I wanted to find the pressure at which AlCu3 (Fm-3m) has a mean nearest-neighbour distance of 2.504 Å (tolerance 0.004 Å), so I ran the unnamed code with r2SCAN at several settings. I can't choose the setting freely. The runs can be done at 0, 5, 10, 15 and 20 GPa and at no other values.

Starting at 10 GPa, I got a value of 2.456 Å.

The last result was too low, and since pressure usually brings the atoms closer together, 5 GPa was the sensible next setting. That run gave 2.478 Å.

A linear estimate from the two latest runs gives about -0.9 GPa. The nearest available setting is 0 GPa, and there the result was 2.503 Å.

This meets the target of 2.504 Å within the tolerance, and I ended the search after three runs.